Biaxial strain in the (001) plane as a control on the volume per atom of MnAu2 (I4/mmm)

I sought the biaxial strain in the (001) plane at which the volume per atom of MnAu2 (I4/mmm) comes to 16.045 Å³ with a tolerance of 0.040 Å³, running PBEsol calculations in GPAW at several settings. Calculations are available only at the following settings: -3, -1.5, 0, +1.5 and +3 %.

I started the search at 0 %, where the value comes out as 16.217 Å³.

The value so far is too high. Since stretching a crystal usually gives it more volume, I move to −3 %, which gives 15.941 Å³.

Drawing a straight line through the two most recent points, I expect the target at about −1.9 %. The nearest setting I can use is −1.5 %, giving 16.059 Å³.

The result falls within the tolerance, and three runs were enough to reach it.